Which share of Mg replaced by Ca brings the lattice parameter a of Mg2Si (antifluorite) to 6.479 Å, give or take 0.040 Å? Runs with PBE in VASP 6.6.1 settle it. The available runs cover 0, 12.5, 50, 75 and 100 % and nothing in between.

A first run at 75 % returns 7.006 Å. To see which way the value moves after a first result that is too high, we add a run at 50 % and obtain 6.744 Å. A linear estimate based on the last two runs lands at about 25 %, so the next run uses 12.5 %, the nearest available setting. It gives 6.467 Å. This result falls inside the tolerance, and the search stops here.

The following table collects each run described so far, from first to last.

```
share replaced (%)	a (Å)
75	7.006
50	6.744
12.5	6.467
```